For LiFeSeS (P3m1), the volume per atom depends on the share of Se replaced by Te. Using LDA in the unnamed plane-wave code, we search for the share of Se replaced by Te that gives 17.37 Å³, within 0.08 Å³. Consider only 0, 25, 75 and 100 %, since runs at any other setting are not possible here.

A first calculation at 100 % gives 18.63 Å³. The first value is too high, and it was obtained at an end of the range. Only one direction is left. Setting 25 % gives 17.35 Å³. The result is within the tolerance of the target value, so no further run is needed. The search took two runs.